### Finding a target electron affinity among films that contain tellurium

Among 9 films that contain tellurium, one with an electron affinity of 4.068 eV, within 0.050 eV, was sought. Each candidate was calculated in turn with PBE in VASP.

The band gap of each candidate was known from earlier calculations and is listed below.

```
candidate,crystal structure,film,band gap (eV)
SrCaTeS(11-20),R3m,8.8 Å,2.03
Hg5Te3Se2(100),Imm2,6.9 Å,0.68
Sn3Te2(010),P2_1/m,6.0 Å,0.20
Sb4Te3S3(010),C2/m,8.2 Å,1.28
ZnBeTeS(11-20),R3m,7.8 Å,1.97
CdPbTe2(10-10),R-3m,5.2 Å,0.64
Ge5Te3SeS(010),Cm,8.2 Å,0.85
MgZn4Te5(11-20),R3m,4.4 Å,2.42
CsVAs2Te7(100),C2,5.3 Å,0.28
```

The choice of the next candidate was guided by earlier results for films that contain tellurium: in these, a larger band gap was mostly found together with a smaller electron affinity.

1. The search began with Hg5Te3Se2(100), whose electron affinity came out as 4.428 eV.
2. To bring the value down, a larger band gap was needed. Sb4Te3S3(010), with a band gap of 1.28 eV, came next and gave 3.876 eV.
3. The straight line through the two latest results met the target at a band gap of about 1.07 eV, and Ge5Te3SeS(010), at 0.85 eV, was the nearest candidate left. It gave 4.029 eV.

The search ended here, since this crystal was the one being looked for.